At which biaxial strain in the (001) plane does the mean nearest-neighbour distance of Li2FeTe2 (P-4m2) come to 2.7406 Å, within 0.0008 Å? This was determined from SevenNet-l3i5 calculations in SevenNet. Within this study, runs can be made at -1, -0.5, 0, +0.5 and +1 % and at no other setting.

We started at 0 %, which gives 2.7366 Å. At this stage the result was too low. It is known that stretching a crystal usually moves its atoms apart, so +1 % was chosen next, giving 2.7445 Å. A straight line through the last two runs reaches the target at about +0.51 %. The nearest available setting, +0.5 %, gives 2.7405 Å. This lies within the tolerance, and the search for 2.7406 Å ended after three runs.